The task is to find the pressure that brings the lattice parameter c of Li3SnC2 (Imm2) to 16.81 Å. A deviation of up to 0.03 Å is accepted. We use PBE in GPAW 26.7.0. Only the settings 0, 2, 4 and 8 GPa are available for runs.

At 0 GPa, the first run yields 17.37 Å. The value so far is too high. It is known that pressure usually shortens the lattice parameters. The next run therefore used 4 GPa and gave 17.05 Å. The last two runs define a straight line. It meets the target near 7.0 GPa. The nearest setting we can use is 8 GPa, which gives 16.80 Å. The value falls within the tolerance. The search took three runs in all.